To find a crystal with a shear modulus of 95.57 GPa, within 4.00 GPa, among 13 crystals of space group C2/m, the candidates are calculated successively with SevenNet-l3i5+D3(BJ) in SevenNet.

The formation energy of each candidate is known from earlier calculations and is listed below.

```
candidate    formation energy (eV/atom)
Al4GeO8                         -2.7699
Zn3Bi2S2Cl8                     -0.9821
ZrHf2S6                         -1.6772
NaLiAl2O4                       -2.7254
Na3Ag2Cl5                       -1.3705
Zr2Hf3S10                       -1.6719
MgZnH4O4                        -1.4761
YSc2In3N6                       -0.9378
MgTiO3                          -2.9731
Mg3Bi2S2Cl8                     -1.2848
YSc4N5                          -2.0351
Y6ScInN8                        -1.6384
Hg3Sb2S2Cl8                     -0.7677
```

In earlier results for crystals of space group C2/m, the formation energy and the shear modulus mostly move in opposite directions, those with a higher formation energy having a lower shear modulus. This serves as a guide to the choice.

Zr2Hf3S10 is calculated first and gives 27.80 GPa.

Being too low, this value points to a crystal with a lower formation energy. Al4GeO8, with -2.7699 eV/atom, is calculated next and gives 95.39 GPa.

This crystal thus satisfies the criterion, and the search ends here.